### Finding the biaxial strain in the (001) plane at which V2Cd2O7 (C2/m) reaches a target density

At what biaxial strain in the (001) plane does V2Cd2O7 (C2/m) reach a density of 4.531 g/cm³, within 0.007 g/cm³? Calculations with PBE in CP2K can answer that, as follows. The set of settings is fixed at -3.6, -2.4, -1.2 and 0 %, and runs outside that set are not possible.

The first run, at 0 %, gives 4.489 g/cm³. So far the result is too low, and because stretching a crystal usually lowers its density, the search moves to -2.4 %. That run gives 4.581 g/cm³. The linear estimate from the last two runs is about -1.1 %. The nearest setting I can use is -1.2 %, and it gives 4.534 g/cm³. This result is close enough to 4.531 g/cm³, and the search ends after three runs.